**Reaching a chosen lattice parameter b in TiNbCu2 (Pmm2) by adjusting the pressure**

For TiNbCu2 (Pmm2), the pressure giving a lattice parameter b of 4.6199 Å within 0.0040 Å is sought through PBE calculations in GPAW. Within this study, simulations are restricted to 0, 2, 4 and 8 GPa.

Initially, at 0 GPa, the value is 4.6620 Å. At this stage the result is too high. It is known that pressure usually shortens the lattice parameters. The search therefore moves to 2 GPa, which yields 4.6389 Å.

From a straight line through the two latest results, the target lies near 3.6 GPa. We use 4 GPa, the closest setting, and obtain 4.6178 Å. The result agrees with the target of 4.6199 Å within the tolerance, and the search is complete.